Target: a lattice parameter a of 10.632 Å for Mg10GeBi (C2), within 0.020 Å. Setting varied: pressure. Method: MACE-MPA-0 in MACE 0.3.16. Only the settings 0, 1.5, 3 and 4.5 GPa can be used here, so any value in between has to be judged from these runs.

We start at 0 GPa. This gives 10.870 Å.

The current value is too high, and pressure usually shortens the lattice parameters. This points to 3 GPa as the next setting. The run gives 10.632 Å. That result is close enough to the target, and the search ends.